## Searching crystals that contain tantalum for a given density of states near the Fermi level

Problem: which of the 12 crystals that contain tantalum has a density of states near the Fermi level of 0.757 states/eV per atom, to within 0.020 states/eV per atom? The density of states near the Fermi level is calculated with r2SCAN in VASP, one candidate at a time. Before these calculations, the structures were relaxed with LDA. Known values of mean atomic mass for the candidates:

<table>
<tr><th>candidate</th><th>structure</th><th>mean atomic mass (u)</th></tr>
<tr><td>TaAlCo6</td><td>P4/mmm</td><td>70</td></tr>
<tr><td>Ta2Te</td><td>P-3m1</td><td>163</td></tr>
<tr><td>TaNbCr2CN3</td><td>P4mm</td><td>54</td></tr>
<tr><td>ZrTa3Si4</td><td>Pmm2</td><td>93</td></tr>
<tr><td>Ta2GeSnC2</td><td>P3m1</td><td>96</td></tr>
<tr><td>Ca2TaBiO6</td><td>P4/mmm</td><td>57</td></tr>
<tr><td>Hf2TaNbCN3</td><td>P4mm</td><td>86</td></tr>
<tr><td>TiTaNbC3</td><td>P3m1</td><td>60</td></tr>
<tr><td>Ba2TaRuO6</td><td>P4/mmm</td><td>65</td></tr>
<tr><td>TaO2</td><td>rutile</td><td>71</td></tr>
<tr><td>TaNbW2CN3</td><td>P4mm</td><td>87</td></tr>
<tr><td>HfTaNb2N4</td><td>P2/m</td><td>75</td></tr>
</table>

In earlier results for crystals that contain tantalum, the mean atomic mass and density of states near the Fermi level mostly rise together, a higher mean atomic mass going with a higher density of states near the Fermi level. This shapes the choice.

The calculation for TaO2, taken first, gives 0.365 states/eV per atom. Below target, so the next candidate has a higher mean atomic mass. This is Ta2GeSnC2, at 96 u, giving 0.474 states/eV per atom. A straight line through the last two results puts the target at a mean atomic mass of about 161 u. Of those left, Ta2Te is nearest (163 u) and gives 0.752 states/eV per atom. This is the crystal we were looking for, so the search ends here.